We now ask which of 9 films with (11-20) faces has an electron affinity of 4.251 eV, within 0.040 eV. The electron affinity is calculated with PW91 in SIESTA, one candidate at a time. For reference, we list the band gap of each candidate. These values come from earlier calculations.

```
candidate,crystal structure,film,band gap (eV)
MgZnO2(11-20),P3m1,8.2 Å,2.17
SiPbC2(11-20),P3m1,5.1 Å,0.32
ZnCdTe2(11-20),R3m,6.8 Å,1.67
CdHgTeSe(11-20),R3m,6.8 Å,1.27
Mg2TeSe(11-20),–,"9 Å, Se at the surface",2.71
Rb2SnF6(11-20),P-3m1,9.3 Å,4.36
Al2PN(11-20),R3m,5.2 Å,0.84
In2PN(11-20),P3m1,5.8 Å,0.59
GaInN2(11-20),–,"8 Å, In at the surface",0.78
```

Earlier results for films with (11-20) faces show that those with a larger band gap mostly have a smaller electron affinity. We use this to guide the choice of candidates.

We begin with GaInN2(11-20), which gives 4.624 eV. Since the value is too high, the next candidate should have a larger band gap. We take MgZnO2(11-20), with 2.17 eV, which gives 3.568 eV. From a linear estimate based on the last two runs, the target should lie at a band gap near 1.27 eV. The closest candidate left is CdHgTeSe(11-20), with 1.27 eV. Its result is 3.916 eV. Since the value is too low, the next candidate should have a smaller band gap. We take Al2PN(11-20), with 0.84 eV, which gives 4.278 eV. The result lies within the tolerance, which makes this the crystal sought. No further candidates need to be checked.